Target: a mean nearest-neighbour distance of 2.718 Å for Li3Sb (Fm-3m), within 0.006 Å. To get there, the thickness of a film with (110) faces is changed and each run is calculated in VASP 6.6.1 with PBE. The available settings are 4.6, 9.3, 13.9 and 18.5 Å, and no others can be run.

Beginning with 18.5 Å, the value comes out at 2.762 Å. Too high on the first run, which already used an extreme setting. The remaining choices all lie on one side. Trying 9.3 Å: 2.718 Å. Target reached, and the search ends after two runs.